Here we search for a volume per atom of 13.47 Å³, within 0.70 Å³, among 13 crystals of three elements. Candidates are calculated one at a time with LDA in CP2K. The table below lists the mean atomic mass of each candidate, which is already known.

\begin{tabular}{lr}
\hline
candidate & mean atomic mass (u) \\
\hline
AlFeO3 (R3c) & 26.2 \\
SiSnC (C2/m) & 52.9 \\
In4SbAs3 (P-43m) & 100.7 \\
Zr4CN2 (I4/mmm) & 57.8 \\
MnCoSi (P6\_3/mmc) & 47.3 \\
Al2TeS (P4/mmm) & 53.4 \\
Ga3PN2 (Imm2) & 44.7 \\
Zn3SnTe4 (P4/mmm) & 103.2 \\
Mg3Zn2Se5 (I4/mmm) & 59.9 \\
LaAgO2 (P6\_3/mmc) & 69.7 \\
CdSiAs2 (Aem2) & 72.6 \\
MgVS2 (C2/m) & 34.8 \\
Al3GaSb4 (P-43m) & 79.7 \\
\hline
\end{tabular}

Among crystals of three elements, earlier results show the volume per atom mostly rising with the mean atomic mass: a higher mean atomic mass usually means a larger volume per atom. This guides the search. First we calculate AlFeO3 and obtain 9.01 Å³. We need a higher result, which points to a higher mean atomic mass. Ga3PN2, with 44.7 u, gives 13.66 Å³. This lies within the tolerance of the target, so we have found our crystal.